Biaxial strain in the (001) plane required for a target volume per atom in TiTaAl6 (Cmmm)

The biaxial strain in the (001) plane at which the volume per atom of TiTaAl6 (Cmmm) reaches 16.12 Å³, within 0.08 Å³, is sought by calculations with LDA in VASP. Runs are restricted to -3, -1.5, 0, +1.5 and +3 %.

The first run, at 0 %, gives 15.26 Å³.

The value obtained so far is too low. Since stretching a crystal usually gives it more volume, +3 % was run next, and 16.09 Å³ was obtained. The tolerance is met, and the search is concluded after two runs.